## Finding the share of Se replaced by S at which WMoSe4 (P-6m2) reaches a given lattice parameter a

We wish to determine the share of Se replaced by S for which WMoSe4 (P-6m2) has a lattice parameter a of 3.2494 Å, allowing a tolerance of 0.0060 Å. Each trial is a calculation with PBE+D3(BJ), carried out in the unnamed plane-wave code. The admissible settings for a run are 0, 25, 50, 75 and 100 %. No other values can be treated.

The first run, at 0 %, gives 3.2780 Å. The first run was made at the extreme setting, and the value obtained is too high. Only settings on one side remain, so 25 % is taken next. It gives 3.2459 Å.

The result is within the tolerance, so the target of 3.2494 Å is met and no further runs are needed. For reference, interpolation between the runs gives about 22.3 % as the setting for exactly 3.2494 Å.